The search covers 14 crystals that contain tungsten. The goal is a mean nearest-neighbour distance of 2.50 Å, within 0.03 Å. One by one, candidates get an LDA calculation in Quantum ESPRESSO.

We already know the mean atomic mass of all candidates. Here it is.

```
candidate  structure  mean atomic mass (u)
NbW2Mo3         C2/m                   125
WMoSe2S2       P-6m2                    84
IrWO4           Cmmm                    73
WClO2         P4/mmm                    63
WS2         P6_3/mmc                    83
Sr3W2O9         R-3c                    55
WSiC2             Pm                    59
BaWO4         I4_1/a                    64
ReW2O9         P-3m1                    58
WN           WC type                    99
WMoSi2Ge2       C2/m                    80
WPb3O6         Fm-3m                    90
TaWN            P3m1                   126
NbWO4           Cmmm                    57
```

The choice follows a trend seen in earlier results for crystals that contain tungsten. In these crystals, the mean nearest-neighbour distance mostly rises with the mean atomic mass. A higher mean atomic mass usually means a larger mean nearest-neighbour distance.

The search begins with IrWO4. The calculation gives 1.95 Å. That is too low. So the next crystal should have a higher mean atomic mass. We pick NbW2Mo3, with 125 u. It gives 2.70 Å. The result is above the target. We turn to a crystal with a lower mean atomic mass: WN, at 99 u. Its result is 2.17 Å. So the search comes up empty. The wanted mean atomic mass should sit between 99 u and 125 u. That follows from the results so far and from the rule that guided the search. But none of the remaining candidates lies in that range. The closest was NbW2Mo3, with 2.70 Å.